This protocol describes a search through 10 point defects in crystals that contain selenium for a change in volume per atom of −1.587 %, within 0.200 %. The candidates are calculated one by one with VASP at the PBEsol level. The table below lists the distance to the site's neighbours of each candidate, known from earlier calculations.

```
candidate   crystal structure                                                                defect  mean distance to neighbours (Å)
ZnCd2Te2Se               P3m1                                             N-doped, cell of 24 atoms                           2.1711
Zn3CdSeS3                  Pm     Bi-doped, +1% biaxial strain in the (001) plane, cell of 32 atoms                           2.6517
Sn4PbSe5               I4/mmm                                                                25% Ga                           2.9239
Zn3CdTeSe3                 Cm                                                              8.33% Sb                           2.8356
Cd2SeS                   P3m1  Hg-doped, −2.4% biaxial strain in the (0001) plane, cell of 36 atoms                           2.6074
Sn3Te2Se                P-3m1                                            Br-doped, cell of 24 atoms                           3.1248
MgZnSnSe4                 I-4                                            Ga-doped, cell of 35 atoms                           2.4341
Pt4TeSe4S3               P3m1                                            As-doped, cell of 36 atoms                           2.5252
CdSe              zinc blende                                            Zn-doped, cell of 32 atoms                           2.4642
Zn3Hg3SeS5               P3m1                                             B-doped, cell of 36 atoms                           1.9912
```

Earlier results for point defects in crystals that contain selenium show that those with a larger distance to the site's neighbours mostly have a larger change in volume per atom. This guides the choice of the next candidate. We begin with Bi-doped Zn3CdSeS3. Result: 1.493 %. That is too high, so a crystal with a smaller distance to the site's neighbours is next: N-doped ZnCd2Te2Se, with a distance to the site's neighbours of 2.1711 Å. It gives −5.240 %. Joining the two latest results by a straight line, we expect the target near a distance to the site's neighbours of 2.4319 Å. We take Ga-doped MgZnSnSe4, whose distance to the site's neighbours of 2.4341 Å is nearest, and obtain −2.244 %. The last two results, on a straight line, point to a distance to the site's neighbours of roughly 2.4918 Å. Among those left, Zn-doped CdSe is closest (2.4642 Å). Result: −1.465 %. Hence this crystal is the one we set out to find, and the search ends.